Here I looked for the share of Ca replaced by Pb that gives Ca (fcc) a bulk modulus of 24.24 GPa, allowing a deviation of 2.00 GPa. All runs used PBEsol in VASP 6.6.1. Since the calculations can only be done at 0, 25, 50, 75 and 100 %, the question really comes down to which of these settings gets closest.

At 25 %, the starting point, the result is 29.05 GPa. That is too high, and one run alone does not tell which way to go, so the second run is at 50 %. It gives 38.04 GPa. The last two points, joined by a straight line, hit the target at about 12 %. The nearest setting to that is 0 %, which comes out at 18.00 GPa. Neither 0 % nor 25 % gives a value within the tolerance, although the target of 24.24 GPa lies between their results and they are adjacent settings. The closest is 25 %, with 29.05 GPa. A linear estimate places the target at about 14 %.